## Isotropic strain as a control parameter for the width of the top valence band of BN (zinc blende)

The aim here is to find the isotropic strain at which the width of the top valence band of BN (zinc blende) equals 6.82 eV to within 0.02 eV. The calculations use r2SCAN as implemented in the unnamed plane-wave code. Calculations are available only at -2, -1.5, -0.5 and 0 %.

At 0 %, the starting point, the value is 6.70 eV. A value that is too low at the extreme setting of the range leaves only one direction open. The search continued with -0.5 % and obtained 6.81 eV. This lies within the tolerance, and the search ends after two runs.